Finding the strain along [100] under uniaxial stress at which Mg2SiGeN4 (Pc) reaches a target transverse strain

For Mg2SiGeN4 (Pc), we look for the strain along [100] under uniaxial stress that brings the transverse strain to 0.34 %, allowing a deviation of 0.03 %, and we do so by running PET-MAD-S 1.6+D3(BJ) calculations in UPET. In answering this, we are restricted to the settings at which a run can be made, namely -1.6, -0.8, +0.8 and +1.6 %.

At -0.8 %, the first calculation gives a value of 0.17 %. To correct a value that is too low, we use the fact that a crystal that is stretched in one direction usually shrinks across it. It points to -1.6 % as the next setting, for which we find 0.35 %. The result therefore lies close enough to the target of 0.34 %, and we stop after two runs. Between the runs, interpolation puts the point of exactly 0.34 % near -1.556 %.